### Selecting from crystals of space group Cm by formation energy

This search asks which of 13 crystals of space group Cm reaches a formation energy of -0.5491 eV/atom, within 0.0700 eV/atom. The formation energy is computed for a single candidate at each step, with MACE-MPA-0 in MACE.

From earlier calculations we already know the mean nearest-neighbour distance of each candidate:

```
candidate,mean nearest-neighbour distance (Å)
Co4NiCu,2.45
ZrHfInTlO6,2.06
MnHg5Te4Se2,2.73
Ge2BiSbTe5,2.87
Ta3Nb4VC8,2.22
Co2Pt5RuSi8,2.36
Cs2Y2Hg2Se3S3,2.79
Al3GaIn2N6,1.95
ZrHfTi2N4,2.16
Sn2Pb3Se4S,2.99
GeSn3Pb4,2.81
Ta3Nb4VC5N3,2.19
GaAl3N4,1.91
```

We let earlier results for crystals of space group Cm guide the choice. In those, the ones with a larger mean nearest-neighbour distance mostly have a higher formation energy. We start with Ge2BiSbTe5, whose formation energy comes out as -0.1215 eV/atom. We need to come down, so we try a smaller mean nearest-neighbour distance: MnHg5Te4Se2 at 2.73 Å, which gives -0.2176 eV/atom. Drawing a straight line through the two latest results suggests a mean nearest-neighbour distance of about 2.25 Å. The closest remaining candidate is Ta3Nb4VC8 (2.22 Å), which gives -0.2110 eV/atom. This time the rule of thumb fails: Ta3Nb4VC8 takes us further from the target, which shows that the mean nearest-neighbour distance alone does not decide the outcome. We continue. Since the result is above the target, we pick a crystal with a smaller mean nearest-neighbour distance, namely ZrHfInTlO6 (2.06 Å). It gives -2.4473 eV/atom. A straight line through the last two results puts the target at a mean nearest-neighbour distance of about 2.20 Å. Of the crystals left, Ta3Nb4VC5N3 comes nearest, at 2.19 Å, and gives -0.4807 eV/atom. This is close enough, so the search ends with this crystal after five runs.